### Search among crystals that contain gallium for a given band gap

The question is which of 9 crystals that contain gallium has a band gap of 2.433 eV, within 0.100 eV. I calculate the band gap with rSCAN in VASP, one candidate at a time. Structural relaxation was done separately, with PBEsol, before the calculations reported here.

The mean atomic mass is already known for every candidate and is listed below.

<table>
<tr><th>candidate</th><th>mean atomic mass (u)</th></tr>
<tr><td>AlGa7Sb8 (P-4m2)</td><td>93</td></tr>
<tr><td>Ga2Ir (P4/mmm)</td><td>111</td></tr>
<tr><td>GaSb (zinc blende)</td><td>96</td></tr>
<tr><td>Al2Ga5InAs8 (Cm)</td><td>70</td></tr>
<tr><td>GaAg2 (P-62m)</td><td>95</td></tr>
<tr><td>Ga3Cd5 (R-3m)</td><td>96</td></tr>
<tr><td>Ga5InSb6 (Cm)</td><td>99</td></tr>
<tr><td>AlGaIn2O6 (P-6m2)</td><td>42</td></tr>
<tr><td>Sc2GaInO6 (P-3m1)</td><td>37</td></tr>
</table>

Earlier results for crystals that contain gallium show that those with a higher mean atomic mass mostly have a smaller band gap. This relation guides the choice among the candidates.

1. I began with Ga2Ir. Its band gap comes out as 0.000 eV.
2. The value lies below the target, which points to a lower mean atomic mass. The next candidate is AlGaIn2O6, with 42 u, and it yields 2.450 eV.

This is the crystal I was looking for, so the search ends here.